Search over biaxial strain in the (0001) plane for the band gap of SiGeO4 (P321)

SiGeO4 (P321), band gap. Want 7.036 eV, within 0.006 eV. Will scan biaxial strain in the (0001) plane. GLLB-SC calculations in GPAW 26.7.0. Relaxation was done separately, with r2SCAN. The available settings are -2.4, -1.6, -0.8 and 0 %. Nothing in between can be run.

Started at 0 %. Result: 6.990 eV.

The value from the first run was too low. That run was already at an end of the available settings. So the search moves to the one side left. Next is -0.8 %, with 7.033 eV. The result is within the tolerance. The search is finished after two runs.